**Finding a crystal with a chosen Debye temperature among crystals of space group C2/m**

Which of these 14 crystals of space group C2/m has a Debye temperature of 274.97 K, within 10.00 K? I calculate the Debye temperature one candidate at a time, with PET-OMat-S in UPET 0.3.1. Each candidate with its known mean atomic mass:

```
candidate   mean atomic mass (u)
Hf6C5                     102.82
Co5Pd3                     76.74
AlGaInTe3                  99.05
Hf2TiNbO8                  52.15
Ta5VC6                     85.65
Zr2HfVN4                   58.49
TiNb2VO8                   34.38
Fe2Co4Ni                   58.02
MnCoSb6                   105.55
Ge6Te3Se2S                 84.05
MnFeCo2                    57.16
YIn5N6                     62.25
Sc5Al3N8                   26.11
FeNi2Mo2                   73.03
```

I rely on a trend seen in earlier results for crystals of space group C2/m: a higher mean atomic mass usually means a lower Debye temperature. I begin with YIn5N6 and get a Debye temperature of 469.89 K. That is above the target. Next is Ta5VC6, with a higher mean atomic mass of 85.65 u. Result: 539.40 K. The rule of thumb fails for Ta5VC6: its result moved away from the target. The mean atomic mass alone is not enough. I continue. Since the result is too high, we pick a crystal with a higher mean atomic mass, namely MnCoSb6 (105.55 u), and get 284.76 K. That is the crystal sought. I needed three runs to find it.